The question was which strain along [0001] under uniaxial stress brings the mean nearest-neighbour distance of CdS (wurtzite) to 2.5246 Å, give or take 0.0005 Å. I answered it with PBEsol runs in ABINIT. Keep in mind that the settings are limited to -2.4, -1.2, 0, +1.2 and +2.4 %.

I began with a run at 0 %. It came out at 2.5215 Å. The value is too low. From physics, stretching a crystal usually moves its atoms apart. So the next run uses +2.4 %. The result is 2.5272 Å.

Drawing a straight line through the last two points gives about +1.3 %. The closest I could run was +1.2 %, which gave 2.5243 Å. This lies within the tolerance of the target. The search took three runs.